## Screening crystals that contain aluminium by effective hole mass

We search 11 crystals that contain aluminium for an effective hole mass of 0.80 mₑ within 0.05 mₑ, calculating each candidate separately with mBJ in VASP. The crystal structures come from an earlier relaxation with r2SCAN.

The table below shows the band gap of each candidate, as found in earlier calculations.

```
candidate,band gap (eV)
YScAl4N6 (Cm),3.5
Sc3Al2InN6 (Cm),2.1
Al4Ga2AsP5 (Cm),2.2
CaHfAl2O6 (I-42m),4.7
Mg3Zn3Al4N8 (C2),3.0
Al2SbAs (P-4m2),1.4
AlGa6InN8 (Cm),2.6
Al2Ga2PN3 (Pm),1.0
LaY2AlO6 (Cmc2_1),5.2
InAlSb2 (R3m),1.0
Sc3Al3GaBN8 (Pm),3.3
```

The search draws on a trend from earlier results: crystals that contain aluminium with a larger band gap mostly have a larger effective hole mass.

The search begins with Sc3Al3GaBN8, which gives 1.63 mₑ.

Since the value is too high, we move to a smaller band gap and calculate Al2SbAs (1.4 eV), which yields 0.26 mₑ.

A linear estimate from the last two results places the target near a band gap of 2.1 eV. The closest remaining candidate is Sc3Al2InN6, at 2.1 eV, which yields 0.79 mₑ.

With this result inside the tolerance, the search is complete.